## Finding a crystal with a set mean nearest-neighbour distance among crystals of space group P1

This search covers 14 crystals of space group P1. It looks for a mean nearest-neighbour distance of 1.7687 Å, within 0.0200 Å. Each run is an r2SCAN calculation in VASP for a single candidate. The following table gives each candidate with its mean atomic mass, known beforehand.

```
candidate       mean atomic mass (u)
Zn3Cd2HgS6                      67.8
PtPb3P2                        146.4
Rb2Au2ICl5                      86.9
Ga4In2Sb3AsP2                   84.2
Al2In4B2Sb3As5                  79.7
SiGeSe2S2                       53.8
AlIn5WO12                       51.4
LuYSiGeO7                       43.3
ZnCu2GeTeSe3                    78.7
Mg7Zn2CdSe4S6                   46.1
Mg3ZnCd4O8                      44.7
ZrHf3O8                         62.9
Ga2CuAgSe4                      78.3
TiTaNbCN2                       60.3
```

For crystals of space group P1, earlier results link the mean atomic mass to the mean nearest-neighbour distance. A higher mean atomic mass mostly means a larger mean nearest-neighbour distance. Candidates are chosen accordingly.

The first calculation is for Mg7Zn2CdSe4S6. The result is 2.4390 Å. Since the value is too high, LuYSiGeO7 follows. Its mean atomic mass of 43.3 u is lower. The calculation gives 1.7762 Å. Its value meets the target of 1.7687 Å within the tolerance. The search stops with this crystal.